The aim is to find the biaxial strain in the (0001) plane at which In2AsP (R3m) has a density of 5.23 g/cm³ (within 0.01 g/cm³), using GFN1-xTB calculations carried out with tblite 0.8.0. Runs are restricted to -2, -1, 0, +1 and +2 %.

Starting at 0 %, the calculation yields 5.11 g/cm³. It is known that stretching a crystal usually lowers its density. With the current value too low, -2 % is chosen next and yields 5.23 g/cm³. This lies within the tolerance, so the search ends here.